A crystal with a set change in volume per atom among selenium-doped crystals

The aim is to find, among 14 selenium-doped crystals, one with a change in volume per atom of 5.744 %, within 0.300 %. Candidates are calculated one by one with PBE in Quantum ESPRESSO 7.5.

For each candidate, the distance to the site's neighbours from earlier calculations is as follows:

| candidate | crystal structure | defect | mean distance to neighbours (Å) |
|---|---|---|---|
| WC | WC type | Se-doped, −3% biaxial strain in the (0001) plane, cell of 36 atoms | 2.3292 |
| K2PdCl6 | Fm-3m | Se-doped, cell of 36 atoms | 2.5013 |
| AlP | zinc blende | Se-doped, cell of 32 atoms | 2.5575 |
| Nb3S4 | P6_3/m | Se-doped, cell of 28 atoms | 2.6720 |
| Ga4AsP3 | P3m1 | Se-doped, cell of 32 atoms | 2.5680 |
| Cd3HgTe4 | R3m | Se-doped, cell of 32 atoms | 2.7368 |
| YIn3N4 | Pm-3m | Se-doped, cell of 32 atoms | 2.6427 |
| Nb2WCN2 | P3m1 | Se-doped, cell of 24 atoms | 2.3962 |
| RbI | rock salt | Se-doped, cell of 32 atoms | 3.6596 |
| ZnS | wurtzite | Se-doped, cell of 36 atoms | 2.4548 |
| ScAlN2 | R-3m | Se-doped, cell of 28 atoms | 2.4510 |
| ZrNbN2 | P-3m1 | Se-doped, cell of 32 atoms | 2.4537 |
| InBF4 | Pnma | Se-doped, cell of 24 atoms | 2.1734 |
| GaN | zinc blende | Se-doped, cell of 32 atoms | 2.3901 |

In earlier results for selenium-doped crystals, those with a larger distance to the site's neighbours mostly have a smaller change in volume per atom. The choice of candidate follows this trend.

1. First calculated is Se-doped Nb3S4: 1.373 %.
2. Too low, so the search moves to a smaller distance to the site's neighbours and takes Se-doped InBF4 (2.1734 Å), which yields 8.433 %.
3. The last two results, joined by a straight line, place the target at a distance to the site's neighbours of about 2.3633 Å. Se-doped GaN, at 2.3901 Å, is nearest and gives 5.754 %.

With this result, the crystal sought is found after three runs.